**Selecting a crystal by maximum zone-centre phonon frequency without LO shift from a set of crystals of space group Imm2**

Which of 15 crystals of space group Imm2 has a maximum zone-centre phonon frequency without LO shift of 298 cm⁻¹, to within 20 cm⁻¹? We calculate the maximum zone-centre phonon frequency without LO shift for one candidate at a time, using GFN1-xTB in tblite.

For each candidate, the volume per atom has been calculated before, and we gather these values in the table below.

```
candidate,volume per atom (Å³)
Al4GaP5,21.630
Al5As4P,21.577
Si3Ge2Sn,24.229
B5P3N2,9.325
In5As4P,27.758
Ga4InAs5,24.182
Al2GaAs3,22.437
Al2GaP3,21.749
B5SbAs2P2,13.243
Ga3As2P,23.446
B3PN2,7.784
Si2Sn,25.011
W3MoSe2S6,17.571
SiGe5Sn4,27.214
B5As3N2,10.040
```

Earlier results for crystals of space group Imm2 show that volume per atom and maximum zone-centre phonon frequency without LO shift mostly move in opposite directions, so that a larger volume per atom tends to go with a smaller value of maximum zone-centre phonon frequency without LO shift. We use this to guide the choice among the candidates.

1. First we calculate Ga4InAs5 and obtain a maximum zone-centre phonon frequency without LO shift of 243 cm⁻¹.
2. That falls short, so we pick a candidate with a smaller volume per atom, namely Ga3As2P (23.446 Å³), which yields 308 cm⁻¹.

We have therefore found the crystal we were looking for, after two runs in total.